Biaxial strain in the (0001) plane required for a given mean nearest-neighbour distance of In2SeS (P-6m2)

At which biaxial strain in the (0001) plane does In2SeS (P-6m2) attain a mean nearest-neighbour distance of 2.594 Å, within 0.002 Å? The question was addressed by a series of vdW-DF-C09 calculations in SIESTA. Calculations are available only at -2, -1, 0, +1 and +2 %.

The first run, at 0 %, gave 2.611 Å.

It is known that stretching a crystal usually moves its atoms apart. Because the current value is too high, -2 % was chosen next, and it yielded 2.593 Å.

This is within the tolerance of the target, and the search was ended after two runs.

Interpolation between the runs indicates that exactly 2.594 Å would be reached at about -1.89 %.